The aim is to find the biaxial strain in the (001) plane at which the strain normal to the plane of SiGe (P2_1/m) reaches −0.839 %, within 0.090 %. Calculations with PBE in GPAW answer this. Runs were possible only at the settings -2, -1, +1 and +2 %.

The starting point is −1 %. It gives 0.472 %. The result so far is too high. It is known that a crystal that is stretched in a plane usually gets thinner across it. The next run therefore uses +2 %. It gives −0.796 %. This is close enough to the target value of −0.839 %. The search therefore ends.